Screening nitrogen-doped crystals by substitution energy

Search across 9 nitrogen-doped crystals. Target substitution energy: 4.921 eV ± 0.090 eV. Each candidate is run with SevenNet-0 in SevenNet 0.13.0. Change in volume per atom of the candidates, from earlier calculations:

```
candidate     crystal structure                     defect  change in volume (%)
LuScSi2O7                    C2  N-doped, cell of 33 atoms                   0.2
Zn2Al3InO8                   Cm  N-doped, cell of 28 atoms                   0.4
Al2CuAgO4                 P-6m2  N-doped, cell of 32 atoms                   0.4
Ba2SrZr2SnO9               Cmmm  N-doped, cell of 30 atoms                   0.7
LiO                    P6_3/mmc  N-doped, cell of 32 atoms                   0.3
AlHO2                      Pa-3  N-doped, cell of 32 atoms                   0.5
MgO                   rock salt  N-doped, cell of 32 atoms                   1.1
PtIrO4                  P-42_1m  N-doped, cell of 24 atoms                   0.1
VSi3C4                     P3m1  N-doped, cell of 32 atoms                  -0.6
```

Guide for the selection: in earlier results for nitrogen-doped crystals, changes in volume per atom and substitution energies mostly rise together.

Starting with N-doped LiO, the substitution energy comes out as 2.971 eV. Result too low. Next candidate N-doped Ba2SrZr2SnO9, change in volume per atom 0.7 %, larger than before. Result 4.959 eV. This crystal is the one the search was looking for.